Calculations with WC in GPAW 26.7.0 are used to identify which of 11 crystals that contain nitrogen has a Fermi velocity of 6.790 ×10⁵ m/s, to within 0.200 ×10⁵ m/s. They are done one candidate at a time. Structural relaxation was carried out beforehand, with PBE. The table below lists the candidates together with their mean atomic mass, which is already known.

```
candidate    structure  mean atomic mass (u)
TaMoN2           P-6m2                 76.23
VN           rock salt                 32.47
VMoN2            P-6m2                 43.73
MoN          NiAs type                 54.98
CrMoCN             R3m                 43.49
FeN        zinc blende                 34.93
VN           NiAs type                 32.47
TaWN2             Imm2                 98.20
WMoN2           P4/mmm                 76.95
MnMoN2           P-6m2                 44.73
ZrHfN2          P4/mmm                 74.43
```

Since earlier results for crystals that contain nitrogen show that a higher mean atomic mass mostly comes with a higher Fermi velocity, the candidates are chosen with this in mind.

1. The calculation for VMoN2, the first candidate, yields 4.203 ×10⁵ m/s.
2. The result falls short of the target. The next candidate therefore has a higher mean atomic mass: ZrHfN2 (74.43 u), which gives 9.862 ×10⁵ m/s.
3. According to a straight line through the last two points, the target lies at a mean atomic mass of about 57.76 u. The remaining candidate closest to this is MoN (54.98 u), giving 6.791 ×10⁵ m/s.

The result falls within the tolerance, and the search among the crystals stops here after three runs.